The search covers 10 crystals that contain titanium. The goal is a formation energy of -0.59 eV/atom, within 0.05 eV/atom. Each candidate is calculated in turn with PBEsol in GPAW 26.7.0. Earlier calculations provide the mean nearest-neighbour distance of every candidate. The table shows them.

| candidate | mean nearest-neighbour distance (Å) |
|---|---|
| Ti2FeS4 (spinel) | 2.261 |
| TiNbNO3 (P2_1) | 1.954 |
| LiTi4CuS8 (F-43m) | 2.304 |
| ZrTiCu2 (P4mm) | 2.666 |
| TiTaSi4 (P2/c) | 2.525 |
| TiCd (P4/nmm) | 2.835 |
| La2TiCuS6 (Fm-3m) | 2.491 |
| TiVCN (P4/mmm) | 2.075 |
| ZrTiCo4Si4 (C2/m) | 2.328 |
| TiPdGe (P4/nmm) | 2.564 |

Among crystals that contain titanium, those with a larger mean nearest-neighbour distance mostly have a higher formation energy. Earlier results show this. The search uses it.

The search starts with Ti2FeS4, whose formation energy is -1.14 eV/atom.

This is below the target. A candidate with a larger mean nearest-neighbour distance is needed, and La2TiCuS6 (2.491 Å) is chosen. It gives -1.35 eV/atom.

The rule of thumb fails for La2TiCuS6, since the result moved away from the target. More than the mean nearest-neighbour distance plays a role. The search goes on. Since we are below the target, we move to a larger mean nearest-neighbour distance and try TiCd, with a mean nearest-neighbour distance of 2.835 Å. This gives -0.10 eV/atom.

Joining the last two results with a straight line gives a target mean nearest-neighbour distance of about 2.700 Å. Next is ZrTiCu2, the closest left at 2.666 Å. It gives -0.08 eV/atom.

This is a step away from the target, contrary to the rule of thumb. The mean nearest-neighbour distance of ZrTiCu2 did not predict it well. The search continues. Since the result is above the target, I picked TiTaSi4, with a smaller mean nearest-neighbour distance of 2.525 Å, and got -0.62 eV/atom.

This is the crystal that was sought. The search ends.